This search looked for an ionisation energy of 4.357 eV, within 0.070 eV, among 12 films that contain cadmium. The ionisation energy was computed candidate by candidate with PBEsol in the unnamed plane-wave code.

Values of band gap for all candidates were available from earlier calculations and are tabulated below.

```
candidate        crystal structure                   film  band gap (eV)
CdPb4Te5(110)                 I4/m                  7.1 Å           0.90
CdAg2SiS4(100)               I-42m                 11.0 Å           1.16
CdS(110)               zinc blende                 14.4 Å           1.41
Mg2CdSe3(010)                   Cc                  6.3 Å           2.27
ZnCdTe2(010)                    Cm                 11.1 Å           1.47
CdCN2(11-20)                  R-3m                 12.3 Å           2.18
Cd2TeSe(11-20)                P3m1                  6.7 Å           1.72
ZnCdSeS(11-20)                 R3m                 12.0 Å           1.43
Cd2Ge2As3N(110)                  –  8 Å, N at the surface           0.53
GaCdSbSe(11-20)                R3m                  6.5 Å           0.82
Ga4CdBi4S(010)                 R3m                  8.9 Å           0.49
CdPb3Te4(11-20)               R-3m                 11.2 Å           0.63
```

For films that contain cadmium, earlier results indicated that the ionisation energy was mostly higher when the band gap was larger. Candidates were picked on that basis.

The search began with ZnCdSeS(11-20), which gave 5.667 eV. Too high. A smaller band gap was sought, and Ga4CdBi4S(010), at 0.49 eV, gave 4.352 eV. This crystal met the target, so the search stopped here.